We are given 12 crystals of three elements. We look for one whose mean nearest-neighbour distance equals 2.508 Å to within 0.040 Å. Each candidate is calculated separately with AM05 in ABINIT. The following table lists the mean atomic mass of each candidate, which is known beforehand.

| candidate | mean atomic mass (u) |
|---|---|
| BaLiF3 (cubic perovskite) | 40.3 |
| Li2P2C (I4/mmm) | 17.6 |
| Al5GaN6 (R3) | 24.1 |
| GaAlN2 (P3m1) | 31.2 |
| B2PN (R3m) | 16.7 |
| ScAgSe2 (P-3m1) | 77.7 |
| TaIrSn (half-Heusler) | 164.0 |
| KLiTe2 (P6_3/mmc) | 75.3 |
| Al3AsP2 (Imm2) | 36.3 |
| Al5As2P3 (I-4m2) | 37.8 |
| KBaF3 (cubic perovskite) | 46.7 |
| Cs3ScCl6 (Fm-3m) | 65.6 |

Earlier results for crystals of three elements show a trend. Those with a higher mean atomic mass mostly have a larger mean nearest-neighbour distance. We use this to guide the choice.

1. First we take KLiTe2. Its mean nearest-neighbour distance is 3.040 Å.
2. The last result lies above the target. We pick Al5GaN6, since its mean atomic mass of 24.1 u is lower. Its result is 1.894 Å.
3. A straight line through the last two results puts the target at a mean atomic mass of about 51.5 u. Of the remaining crystals, KBaF3 comes nearest, with 46.7 u. It gives 2.528 Å.

The result agrees with the target 2.508 Å within the tolerance. The search ends with this crystal after three runs.